A search over the biaxial strain in the (001) plane for a given density of CsCdF3 (cubic perovskite)

We wanted to find the biaxial strain in the (001) plane at which the density of CsCdF3 (cubic perovskite) came to 5.67 g/cm³, within 0.01 g/cm³, and answered this with PBEsol calculations in GPAW. Calculations were limited to the settings -2, -1, 0, +1 and +2 %.

The first run, at +1 %, gave 5.60 g/cm³. At this stage the value was too low. It is known that stretching a crystal usually lowers its density. The search therefore continued with 0 %, and the result was 5.67 g/cm³. The value was within the tolerance of the target, which ended the search.